# Selecting from films that contain germanium by electron affinity

Among 8 films that contain germanium, we look for an electron affinity of 4.0 eV, allowing 0.1 eV. Candidates are calculated one after another with PBE+D3(BJ) in GPAW 26.7.0. The crystal structures were relaxed beforehand with PBE.

The table below lists the band gap for every candidate, taken from earlier calculations.

| candidate | crystal structure | film | band gap (eV) |
|---|---|---|---|
| Ge2N2O(010) | Cmc2_1 | 5.8 Å | 1.6 |
| GeSnO4(010) | P2_12_12 | 5.1 Å | 0.7 |
| GeO2(001) | P4_2/mnm | 4.4 Å | 0.6 |
| GeC(10-10) | wurtzite | 8.4 Å, H-capped | 2.7 |
| SiGeO4(110) | C222_1 | 15.2 Å | 4.1 |
| Ge3Sn(11-20) | R3m | 4.2 Å, H-capped | 1.6 |
| SiGeN2O(010) | Cc | 11.4 Å | 2.4 |
| Ge3SeO5(001) | – | 11 Å, Se at the surface | 1.2 |

In earlier results for films that contain germanium, candidates with a larger band gap were mostly those with a smaller electron affinity. This informs which one we try next. Our first calculation, for GeO2(001), yields 6.4 eV. To bring the value down, the search moves to a larger band gap and takes SiGeN2O(010) (2.4 eV), which gives 4.0 eV. With this result the crystal meets the target of 4.0 eV, and we stop after two runs.